To find a Debye temperature of 632.5 K within 10.0 K among 8 crystals of space group Fm-3m, candidates are calculated one at a time with MACE-MPA-0 in MACE 0.3.16.

The table lists the volume per atom of each candidate from previous calculations.

| candidate | volume per atom (Å³) |
|---|---|
| ZrCoF6 | 17.085 |
| Sc6Al2O | 19.291 |
| CsLaTa2O6 | 13.788 |
| BaCaTi2O6 | 12.464 |
| Sc6Ga2O | 18.758 |
| KLaSn2O6 | 13.705 |
| Sc6In2O | 20.434 |
| Sr2HfPbO6 | 14.865 |

The choice uses the trend found earlier for crystals of space group Fm-3m: a larger volume per atom mostly comes with a lower Debye temperature.

For the first candidate, Sr2HfPbO6, the Debye temperature is 429.9 K. Being too low, the result calls for a smaller volume per atom. KLaSn2O6, with 13.705 Å³, gives 515.0 K. This is too low, so a crystal with a smaller volume per atom follows: BaCaTi2O6 (12.464 Å³), which gives 662.7 K. After three runs, the search (target: 632.5 K) ended without a match. The results and the guiding rule point to a volume per atom between 12.464 Å³ and 13.705 Å³, yet no remaining candidate lies in that interval. The closest result was 662.7 K, for BaCaTi2O6.